The question is at which biaxial strain in its plane the mean nearest-neighbour distance of CrGeTe3 (single layer) reaches 2.6519 Å, within 0.0020 Å. Calculations with PBE in SIESTA answer it. Runs are available only at the following settings: 0, +1.2, +2.4 and +3.6 %.

At 0 % the result is 2.6428 Å. It is known that stretching a crystal usually moves its atoms apart. The value reached so far is too low. The next run therefore uses +2.4 %. Its result is 2.6641 Å. The last two runs define a straight line. It meets the target at about +1.0 %. At +1.2 %, the nearest setting, the value is 2.6530 Å. This is close enough to the target. No further runs are needed.